Screening crystals that contain gallium for a target band gap

The band gap is to be calculated, candidate by candidate, for 12 crystals that contain gallium until one matches 1.18 eV within 0.10 eV. All runs use rSCAN in VASP. Before the calculations, each crystal structure was relaxed with PBEsol.

Each candidate's mean atomic mass, known in advance, is given in the table.

```
candidate   structure  mean atomic mass (u)
Nb4AlGa3         Pmmm                 75.97
GaAlN2           R-3m                 31.18
GdGa        CsCl type                113.49
AlGa5Sb6           Cm                 92.18
LaYGa2O6        Fm-3m                 46.33
LuGaO3       P6_3/mmc                 58.54
LaGaInNi         Cmmm                 95.54
Ga2PN             R3m                 46.11
GaInBiSb          R3m                128.82
AlGa2As3         P3m1                 65.20
Sc2AlGaO6       P-6m2                 28.26
Al2GaIn3N6       P31m                 46.02
```

Guided by earlier results for crystals that contain gallium, in which the band gap is mostly smaller where the mean atomic mass is higher, the search proceeds accordingly.

The search begins with Sc2AlGaO6. Its calculated band gap is 3.85 eV.

The result exceeds the target. We turn to AlGa5Sb6, whose mean atomic mass is higher at 92.18 u, and obtain 0.57 eV.

A linear estimate from the last two results places the target near a mean atomic mass of 80.29 u. The closest remaining candidate, Nb4AlGa3 at 75.97 u, yields 0.00 eV.

Nb4AlGa3 departs from the rule of thumb, as its result lies further from the target. Factors beyond mean atomic mass play a role. To raise the result, the search moves to a lower mean atomic mass with LaYGa2O6 (46.33 u), which gives 3.51 eV.

From a straight line through the latest two points, the target corresponds to a mean atomic mass of about 66.01 u. We calculate AlGa2As3 (65.20 u), the closest match, and obtain 1.22 eV.

No further candidates need to be examined, since this crystal meets the tolerance.